**Locating a target bulk modulus among crystals of two elements**

Which of 13 crystals of two elements has a bulk modulus of 146 GPa, within 5 GPa, is determined with PBE in GPAW, the bulk modulus being calculated for one candidate at a time. Values of the mean nearest-neighbour distance, obtained in earlier calculations, are given for each candidate in the following table.

| candidate | mean nearest-neighbour distance (Å) |
|---|---|
| Mn3Al (Fm-3m) | 2.4769 |
| InS (rock salt) | 2.8392 |
| HgTe (zinc blende) | 2.8784 |
| AlAs (NiAs type) | 2.6515 |
| InN (wurtzite) | 2.1787 |
| ScSb (rock salt) | 2.9392 |
| NbW (CsCl type) | 2.8024 |
| SrB6 (Pm-3m) | 1.9038 |
| NbAl (Cmmm) | 2.8219 |
| SnO2 (rutile) | 2.0844 |
| YMg (CsCl type) | 3.2898 |
| Si2Sn (P-3m1) | 2.4342 |
| In2S3 (R-3c) | 2.5883 |

Earlier results for crystals of two elements show that a larger mean nearest-neighbour distance mostly goes with a lower bulk modulus. This is used to guide the choice.

The first candidate is NbW, for which a bulk modulus of 234 GPa is obtained.

The value lies above the target. The next candidate, ScSb, has a larger mean nearest-neighbour distance (2.9392 Å) and yields 67 GPa.

A straight line through the last two results places the target at a mean nearest-neighbour distance of about 2.8745 Å. Of the remaining candidates, HgTe comes nearest (2.8784 Å) and gives 34 GPa.

The value obtained for HgTe does not follow the expected tendency and moves away from the target. The mean nearest-neighbour distance alone is thus not decisive, and the search proceeds. As the value is too low, NbAl is calculated next, its mean nearest-neighbour distance being smaller at 2.8219 Å. The result is 146 GPa.

With this result, the search is concluded. This crystal meets the target.